The search varies the pressure until the lattice parameter a of GaIn3Cu4O8 (P2/m) matches 5.4852 Å within 0.0090 Å, using PBEsol in VASP. Only the settings 0, 3, 6 and 12 GPa are available for this search.

The first run, at 12 GPa, gives 5.4049 Å. The value so far is too low. Since pressure usually shortens the lattice parameters, the search moves to 6 GPa, which gives 5.4907 Å. The value falls within the tolerance of the target, which ends the search.